Question: which of 11 crystals of space group C2/m has a formation energy of −0.66 eV/atom, within 0.10 eV/atom? The formation energy is calculated for one candidate at a time with PBEsol in the unnamed plane-wave code. Each candidate's mean atomic mass is available beforehand, as listed here.

| candidate | mean atomic mass (u) |
|---|---|
| Cs6RbKI4Br4 | 109.3 |
| TaW2Si6 | 79.7 |
| RuOs3P8 | 76.6 |
| Lu2Si2O7 | 47.1 |
| CaV2O6 | 26.4 |
| Ni7Pd | 64.7 |
| TaNbVC3 | 60.1 |
| Mg2Nb2O7 | 31.5 |
| Sc6AlN7 | 28.2 |
| Ca2Ti2MnO8 | 27.6 |
| Zn6SeS5 | 52.6 |

Among crystals of space group C2/m, a higher mean atomic mass has mostly gone with a higher formation energy in earlier results, and the search uses this as a guide.

Mg2Nb2O7 was calculated first and gives −2.74 eV/atom. Since the result falls short, RuOs3P8 is chosen for its higher mean atomic mass of 76.6 u. Result: −0.63 eV/atom. This is the crystal the search was looking for, so it ends here.